On the biaxial strain in the (001) plane required for a given density of states near the Fermi level of MnFe4 (I4/mmm)

For MnFe4 (I4/mmm), the biaxial strain in the (001) plane is sought at which the density of states near the Fermi level comes to 0.81 states/eV per atom, within 0.01 states/eV per atom. Each run is a calculation with SCAN in VASP. Prior to these calculations, all structures were relaxed with PBE. The set of settings at which calculations were possible is limited to -2, -1, 0, +1 and +2 %.

The search begins at 0 %, where the value obtained is 0.83 states/eV per atom.

Being too high, the first value calls for a second run, since the appropriate direction cannot be inferred from one result. At +1 %, the value is 0.77 states/eV per atom. Between the adjacent settings 0 % and +1 % the result passes the target of 0.81 states/eV per atom, but neither lies within the tolerance. The nearest result is that of 0 %, namely 0.83 states/eV per atom. By linear interpolation, the target would be reached at about +0.3 %.